The density of Ge (P6_3/mmc) should come to 5.46 g/cm³, give or take 0.02 g/cm³. We vary the biaxial strain in the (0001) plane and compute the density with r2SCAN in GPAW. The available settings are -2, -1, 0, +1 and +2 %. No other settings can be run.

We start at +2 %. The result is 5.10 g/cm³. So far the result is too low. We know that stretching a crystal usually lowers its density. This points to 0 %, which gives 5.27 g/cm³. A straight line through the last two points gives about -2.2 %. The nearest available setting is -2 %. It yields 5.46 g/cm³. This lies within the tolerance of the target. The search took three runs.